We have been determining, by calculation with rev-vdW-DF2 in VASP, which pressure gives MgSn3O4 (P4mm) a volume per atom of 17.253 Å³ to within 0.070 Å³. Our runs are restricted to 0, 0.5, 1 and 1.5 GPa, which means any answer must come from among these points.

We began at 0 GPa and obtained 17.923 Å³. Since pressure lowers the volume per atom, and the value found so far was too high, the search shifted to 0.5 GPa, where the result was 17.477 Å³. The last step went in the right direction but not far enough, so we continued further to 1 GPa, which gave 17.123 Å³. With the neighbouring settings 0.5 GPa and 1 GPa bracketing the target of 17.253 Å³ but neither result within the tolerance, the search concluded without success. Of the two, 1 GPa came nearest, at 17.123 Å³. Linear interpolation between them gives an estimate of about 0.82 GPa.